I tried to determine the pressure at which Lu3SnC (Pm-3m) reaches a density of 10.96 g/cm³, allowing a deviation of 0.10 g/cm³. All runs were done with PBEsol in the unnamed plane-wave code. My calculations are limited to the settings -2, -1, 0, 3, 7, 15, 30, 50, 75 and 100 GPa.

At 100 GPa, where I began, the value came out as 16.41 g/cm³. Because pressure raises the density, and my value was too high, I tried 30 GPa next and obtained 12.99 g/cm³. From a linear estimate based on the last two runs, the target should be at about -11.5 GPa. I ran the closest available setting, -2 GPa, and got 10.37 g/cm³. Using the last two runs for a linear estimate, I expected the target at roughly 5.2 GPa. At 7 GPa, the closest setting I had, the result was 11.28 g/cm³. A straight line through the last two runs reaches the target at about 3.8 GPa. The nearest setting I could use was 3 GPa, and it gave 10.90 g/cm³. Because this result is within the tolerance of the target, I did not need any further runs.